## Density of PbSe2 (I4/mcm) as a function of share of Se replaced by S

At which share of Se replaced by S does the density of PbSe2 (I4/mcm) reach 7.2 g/cm³, within 0.1 g/cm³? r2SCAN calculations in VASP are used to find out. Only 0, 25, 50, 75 and 100 % can be used as settings for the runs.

Starting from 75 % gives 6.6 g/cm³. With the value too low and only one point so far, the next calculation is placed at 25 %, which yields 7.2 g/cm³. The tolerance is met, and the search concludes.